**Screening of crystals that contain calcium for a set band gap**

The aim is to find, among 11 crystals that contain calcium, one with a band gap of 3.00 eV, within 0.20 eV. Candidates are calculated one at a time with r2SCAN in VASP 6.6.1.

For the candidates, earlier calculations provide the formation energy listed here.

| candidate | structure | formation energy (eV/atom) |
|---|---|---|
| CaZn3O4 | Cm | −1.9539 |
| Ba2SrCaZr4O12 | I4/mmm | −3.5891 |
| Ca2CdGeO5 | Pmm2 | −2.1699 |
| CaAgGe | P-62m | −0.4469 |
| Ca4CCl4 | I4/mmm | −1.7680 |
| Ca2TiSiO6 | Fm-3m | −3.3189 |
| CaZrO3 | Cmcm | −3.6101 |
| Ca6SiSnN2 | Fm-3m | −0.8512 |
| CaHgF4 | P4/mmm | −2.9337 |
| CaYSbS | P4/mmm | −1.8136 |
| CaTi2PbO6 | Pmm2 | −3.0136 |

Guiding the choice here is a trend from earlier results for crystals that contain calcium, in which a higher formation energy mostly comes with a smaller band gap. CaTi2PbO6 is the first candidate. Its band gap is 2.78 eV. Too low. Next comes Ca2TiSiO6, whose formation energy is lower at −3.3189 eV/atom, and it gives 2.88 eV. The search is complete, since this crystal's result is within the tolerance.